## Finding a target longitudinal speed of sound among crystals of space group P4/mmm

It is to be determined which of 14 crystals of space group P4/mmm reaches a longitudinal speed of sound of 8.188 km/s, with a tolerance of 0.200 km/s. The calculations are run one candidate at a time in UPET 0.3.1, with PET-OMAD-S.

For each candidate, the mean atomic mass is known beforehand. These values are listed here.

\begin{tabular}{lr}
\hline
candidate & mean atomic mass (u) \\
\hline
TiAlW2 & 110.63 \\
ZrTiN2 & 41.78 \\
Al4CuIr & 60.62 \\
WMoSi4 & 65.36 \\
TiAgIr2 & 135.04 \\
CaPbSe2 & 101.31 \\
CaMg2PN & 26.73 \\
TaCu & 122.25 \\
WMoS6 & 59.02 \\
SrCa & 63.85 \\
ZnAgPt2 & 140.85 \\
TiRu6W & 104.77 \\
TiTaNbAl5 & 57.08 \\
GaPt6Pb & 180.93 \\
\hline
\end{tabular}

For crystals of space group P4/mmm, earlier results indicate that the longitudinal speed of sound is mostly lower when the mean atomic mass is higher. This trend was applied when selecting candidates.

1. First, CaPbSe2 is tried, giving 3.644 km/s.
2. With the result below the target, ZrTiN2 is calculated next, as its mean atomic mass of 41.78 u is lower. This yields 8.315 km/s.

Since the result lies within the tolerance of the target, the search among the crystals is ended here, after two runs.